We want the band gap of CdTe (zinc blende) at 0.490 eV, within 0.010 eV, and need the biaxial strain in the (001) plane that gets us there. Method: PBEsol, program: VASP. The available settings are limited to 0, +1.2, +2.4 and +3.6 %, and the answer must be sought among these.

We started at 0 % and got 0.646 eV. Since the first run already used an extreme setting and its value was too high, the search can only move one way. +1.2 % is next and gives 0.563 eV. Going by a linear estimate, about +2.3 %. The nearest setting is +2.4 %, giving 0.485 eV. That matches 0.490 eV within the tolerance. Search finished.